Finding the right share of Fe replaced by Mn for a chosen mean nearest-neighbour distance in Fe (fcc)

At which share of Fe replaced by Mn does the mean nearest-neighbour distance of Fe (fcc) reach 2.4226 Å, give or take 0.0020 Å? Calculations with PET-OMAD-S in UPET 0.3.1 can answer that. Results can be obtained for 0, 25, 50, 75 and 100 % and nothing in between.

To begin with, a run at 25 % gives 2.4148 Å. Since the result falls short and one run says nothing about the direction, we try 0 %, which gives 2.4068 Å. A straight line through the last two runs reaches the target at about 49 %. The nearest available setting is 50 %, which gives 2.4215 Å. This is close enough to the target of 2.4226 Å, and the search stops.